### Step by step: reaching a chosen lattice parameter a in CdSe (wurtzite) by changing the share of Cd replaced by Zn

Here we search for the share of Cd replaced by Zn that gives CdSe (wurtzite) a lattice parameter a of 4.3055 Å, with a tolerance of 0.0020 Å, by running HSE06 calculations in the unnamed code. Runs are available at 0, 4.17, 6.25 and 12.5 % and at no other settings.

The first run, at 0 %, gives 4.3478 Å.

The value from the first run, made at the end of the range, is too high. The remaining settings all lie on one side, so 6.25 % comes next. It yields 4.3267 Å.

The straight line through our last two points crosses the target near 12.5 %. Running at 12.5 %, the closest setting, gives 4.3059 Å.

This result is close enough to the target, so the search stops after three runs.